At what strain along [100] under uniaxial stress would the band gap of ZrHfO4 (P2_1/m) reach 4.246 eV, within 0.003 eV? Calculations with PBEsol in VASP were used to find out. Only a fixed set of settings was available for the simulations: -1, -0.5, 0, +0.5 and +1 %.

The initial run was made at -1 % and gave 4.111 eV. The first run had used the setting at one end of the range, and its value came out too low. That left only settings on one side, so the next run used 0 %, which gave 4.216 eV. A straight line through the last two runs reached the target at about +0.29 %. The nearest available setting was +0.5 %, which gave 4.241 eV. The result moved toward the target without reaching it, so the search continued to +1 %, which gave 4.254 eV. Neither of the two neighbouring settings, +0.5 % and +1 %, gave a result within the tolerance, even though 4.246 eV lay between their values. The best of them was +0.5 %, with 4.241 eV. A straight line between the two results met the target at roughly +0.69 %.